Which biaxial strain in the (0001) plane brings the density of LaGaO3 (R-3c) to 7.10 g/cm³, give or take 0.02 g/cm³? The answer comes from PET-MAD-S 1.6+D3(BJ) calculations in UPET. The data set covers -1.2, 0, +1.2 and +2.4 % and no intermediate settings.

The search opens with a run at 0 %, which gives 7.32 g/cm³. It is known that stretching a crystal usually lowers its density. With the current value too high, the next setting is +1.2 %, and it gives 7.20 g/cm³.

Following a straight line through the last two points, the target should be reached near +2.2 %. At +2.4 %, the closest available setting, the result is 7.09 g/cm³. With the target of 7.10 g/cm³ met within the tolerance, the search ends.